ZrSi2PbO8 (Pmmm): setting the change in volume per atom by varying the pressure

The question is at which pressure the change in volume per atom of ZrSi2PbO8 (Pmmm) reaches −1.317 %, within 0.200 %. This is answered by calculations with PBE in Quantum ESPRESSO. Apart from 2.5, 5, 7.5 and 10 GPa, no settings are accessible to the runs.

At 10 GPa, a value of −4.814 % is obtained. A result that is too low at the edge of the range leaves only one direction open. Accordingly, 5 GPa was chosen next, giving −2.611 %. A straight line through the last two runs reaches the target at about 2.1 GPa. The nearest available setting is 2.5 GPa, which gives −1.377 %. This falls within the tolerance, so the search is complete after three runs.